I tried to determine the strain along [001] under uniaxial stress at which PbSe (rock salt) reaches a volume per atom of 30.73 Å³, allowing a deviation of 0.05 Å³. All runs were done with PET-OMat-S in UPET 0.3.1. I could only run the calculations at 0, +1.5, +3 and +4.5 %.

My first run, at 0 %, gave 30.04 Å³. The value so far was too low. Since stretching a crystal usually gives it more volume, I moved to +3 %, which gave 30.74 Å³.

Because this result is within the tolerance of the target, I did not need any further runs. If I interpolate between the runs, exactly 30.73 Å³ would be reached at about +2.96 %.